This search concerns NiPdPt2Si4 (Pm): which strain along [001] under uniaxial stress gives a volume per atom of 14.560 Å³, within 0.009 Å³? Each run is a PBE calculation in VASP. The settings available for the runs are -1, 0, +1 and +2 %, and no others.

The search opens with a run at 0 %, which gives 14.536 Å³.

Our value is too low, and stretching a crystal usually gives it more volume. The search therefore moves to +1 %, where we get 14.581 Å³. No setting meets the tolerance. The target 14.560 Å³ falls between 0 % and +1 %, two neighbouring settings, and the closer of the two is +1 % at 14.581 Å³. Interpolating linearly between them gives about +0.5 %.